The task is to find, among 11 point defects in crystals that contain cadmium, one whose change in volume per atom is −2.80 % to within 0.10 %. Each candidate is calculated in turn with PBEsol in VASP.

The following table gives the distance to the site's neighbours for each candidate, as obtained in earlier calculations.

```
candidate   crystal structure                      defect  mean distance to neighbours (Å)
Cd4Te3Se                P-43m   I-doped, cell of 32 atoms                             3.06
Sc2CdO4                   R3m  In-doped, cell of 28 atoms                             2.16
Cd6SeS5                  P3m1                      20% As                             2.64
CdCu2SnSe4              I-42m   V-doped, cell of 32 atoms                             2.36
ZnCd2Se3                 P3m1  Mg-doped, cell of 36 atoms                             2.61
Be3CdO4                    Pm  Ag-doped, cell of 32 atoms                             2.20
Cr2CdSe4               spinel  Cl-doped, cell of 28 atoms                             2.61
NaCdO2                   R-3m                    14.3% Mn                             1.87
MgZn2CdSe4                 Pm                    12.5% Ga                             2.57
Cd                        hcp                    2.78% Al                             2.90
ZnCd2HgTe4               P3m1  As-doped, cell of 32 atoms                             2.53
```

For point defects in crystals that contain cadmium, earlier results give a useful rule: the distance to the site's neighbours and the change in volume per atom mostly rise together, so a larger distance to the site's neighbours points to a larger change in volume per atom. We let this guide the search. The first candidate is V-doped CdCu2SnSe4, and its change in volume per atom comes out as −2.03 %. The result is above the target, so the next candidate should have a smaller distance to the site's neighbours. We take Ag-doped Be3CdO4, whose distance to the site's neighbours is 2.20 Å, and get −0.32 %. With Ag-doped Be3CdO4, the result moved away from the target although the distance to the site's neighbours pointed the other way. We take this into account and go on. To bring the result down, we pick a crystal with a smaller distance to the site's neighbours, namely NaCdO2 with 14.3% Mn at 1.87 Å. The calculation gives −2.74 %. This crystal is the one we were looking for, since its result lies within the tolerance of the target.